Tuning the pressure to reach a chosen lattice parameter c in TaNb3N4 (R-3m)

Take TaNb3N4 (R-3m). We change its pressure until the lattice parameter c is 30.4038 Å, within 0.0090 Å. The calculations are PBEsol, done in VASP. The catch is that runs exist for 0, 1.5, 3 and 4.5 GPa and for nothing in between.

The first run is at 0 GPa. It gives 30.4668 Å.
Right now we are too high. From physics, pressure usually shortens the lattice parameters. So the next run should use 3 GPa. That run gives 30.3800 Å.
Use the last two points for a linear estimate. That gives about 2.2 GPa. The available setting nearest to it is 1.5 GPa, with 30.4237 Å.
The target 30.4038 Å is between two neighbouring settings, 1.5 GPa and 3 GPa. Each result is outside the tolerance. The closer of the two is 1.5 GPa, which gives 30.4237 Å. If we connect the two results with a straight line, it reaches the target at about 2.2 GPa.